This search varies the thickness of a film with (111) faces for Li2Se (antifluorite). The target is an ionisation energy of 4.639 eV, give or take 0.006 eV. The calculations use PBEsol in VASP. Calculations can be done for 6.9, 10.3, 13.7 and 17.2 Å and for no other setting.

At 13.7 Å, the first run yields 4.534 eV. Too low so far. To find the direction, we try 17.2 Å. The result is 4.531 eV. The value moved away from the target. So we turn around and run at 10.3 Å. The result is 4.560 eV. The value moved toward the target but did not reach it. A run further on, at 6.9 Å, gives 4.641 eV. This falls within the tolerance of the target value, 4.639 eV. The search ends after four runs.